### Screening films with (010) faces that contain oxygen by electron affinity

Among 11 films with (010) faces that contain oxygen, find one with an electron affinity of 3.1 eV to within 0.1 eV. Each candidate needs its own PBEsol calculation in the unnamed plane-wave code.

The table shows the band gap for every candidate, taken from earlier calculations.

```
candidate	crystal structure	film	band gap (eV)
SrW2O6(010)	C2/m	4.4 Å	2.50
ScIn2Cu3O6(010)	C2/m	4.9 Å	0.77
Mg4ZnO5(010)	Immm	8.4 Å	2.79
LaTaO4(010)	C2/c	17.1 Å	3.76
MgZnO2(010)	Pmc2_1	22.4 Å	1.61
GeTe2O6(010)	P2_1/c	13.8 Å	2.56
SrSO3(010)	P2_1/m	10.5 Å	3.85
CdBiBrO2(010)	P2_1/m	6.3 Å	2.89
PbSO3(010)	P2_1/m	8.0 Å	2.52
Na2HfZnO4(010)	C2/m	7.8 Å	1.62
MgSc2GeO6(010)	P2_1/c	5.3 Å	3.40
```

For films with (010) faces that contain oxygen, earlier results link band gap and electron affinity. Where the band gap is larger, the electron affinity is mostly smaller. That steers the search. We begin with MgZnO2(010). It gives 3.5 eV. Too high. The next candidate should have a larger band gap. We take SrW2O6(010) (2.50 eV), which gives 3.9 eV. Against the rule of thumb, SrW2O6(010) takes us further from the target. The band gap is clearly not the only factor. We keep going. A larger band gap should bring the value down. So we try MgSc2GeO6(010), at 3.40 eV. The result is 2.9 eV. Drawing a straight line through the last two results suggests a band gap of about 3.22 eV. Next is CdBiBrO2(010), which comes nearest with 2.89 eV. It returns 3.1 eV. That is the crystal we wanted. It took four runs.